The formation energy of crystals that contain titanium and the search for a target value

Among 12 crystals that contain titanium, the one with a formation energy of −1.5051 eV/atom, within 0.0300 eV/atom, is sought. The formation energy is calculated for one candidate at a time, with PBE+D3(BJ) in VASP 6.6.1. For each candidate, mean nearest-neighbour distance has already been calculated. The results are given in the table.

```
candidate,structure,mean nearest-neighbour distance (Å)
Ti2ReWS8,P3m1,2.41
TiVW2S8,Pmm2,2.38
Ti2AlPd3Cl2,I-4m2,2.48
TiBr2Cl2,P2,2.34
Ti2NbMoS8,P3m1,2.43
TiMoS4,P-3m1,2.41
TiVSe3S,Pm,2.43
TiMo2Se3S3,P3m1,2.45
Ti2As3P2Br3,Cm,2.38
TiNiCl6,R3,2.35
Hf2Ti2Br3N4Cl,Pm,2.22
Ti2VMoS8,P3m1,2.40
```

It has been found for crystals that contain titanium that, where the mean nearest-neighbour distance is larger, the formation energy is mostly higher as well. This guides the search. The search begins with TiMo2Se3S3. It gives −0.9282 eV/atom. Too high a value is found. Next comes TiBr2Cl2, whose mean nearest-neighbour distance is smaller, at 2.34 Å. The result is −1.5233 eV/atom. With this crystal, the search is complete after two runs.